# Search for the pressure that gives GaB3Sb2As2 (P3m1) a target volume per atom

At which pressure does GaB3Sb2As2 (P3m1) have a volume per atom of 16.761 Å³? A deviation of up to 0.090 Å³ is accepted. The search uses PBEsol calculations run in VASP. The set of accessible settings is limited to 0, 4, 8 and 12 GPa.

A first run at 12 GPa gives 16.234 Å³. The current value is too low. It is known that pressure lowers the volume per atom. The next setting is chosen on that basis. The run uses 4 GPa. It gives 17.267 Å³. By a straight line through the last two points, the target lies near 7.9 GPa. 8 GPa is the nearest setting available. It yields 16.710 Å³. This value is within the tolerance around the target of 16.761 Å³. The search is complete after three runs.